In this search, the setting that changes is the pressure, and the goal is a lattice parameter a of 4.038 Å for Ge (P6_3/mmc), within 0.005 Å. All runs use GFN1-xTB in tblite. Only the following settings can be computed: 0, 1.5, 3 and 6 GPa.

The first run, at 0 GPa, gives 4.094 Å. With the current result too high, physics offers a clear hint: pressure usually shortens the lattice parameters. Following that hint, the search moves to 1.5 GPa, which gives 4.066 Å. A straight line through the last two runs reaches the target at about 3.0 GPa. The nearest available setting is 3 GPa, which gives 4.041 Å. This run, at 3 GPa, gives 4.041 Å and meets the target. In all, three runs were needed.